At which biaxial strain in the (11-20) plane does the band gap of MgZnCdO3 (P3m1) come to 0.92 eV, within 0.01 eV? Calculations with LDA in CP2K are used to answer this. Calculations are available only at the following settings: -2, -1, 0, +1 and +2 %.

At +2 %, the first run yields 0.81 eV. The first run was made at a setting at one end of the range, and its value was too low, so only settings on one side remain. The next run therefore uses 0 %, which gives 1.02 eV. A linear estimate from the last two runs puts the target at about +1.0 %. The closest setting available is +1 %, and it gives 0.92 eV. The result agrees with the target of 0.92 eV within the tolerance, so the search stops here.